# ZnIn2Se4 (I-4): the biaxial strain in the (001) plane required for a given in-plane stress

Calculations with PBEsol in SIESTA 5.4.2 were used to find the biaxial strain in the (001) plane at which ZnIn2Se4 (I-4) has an in-plane stress of −0.570 GPa, within 0.100 GPa. Calculations are restricted to the settings -2, -1, +1 and +2 %, and no others can be run.

The first run, at +2 %, gave 0.927 GPa. It is known that more stretching needs more tensile stress. With the current value too high, the search was therefore moved to −1 %, where −0.535 GPa was found. This agrees with the target of −0.570 GPa within the tolerance. In total, two runs were made.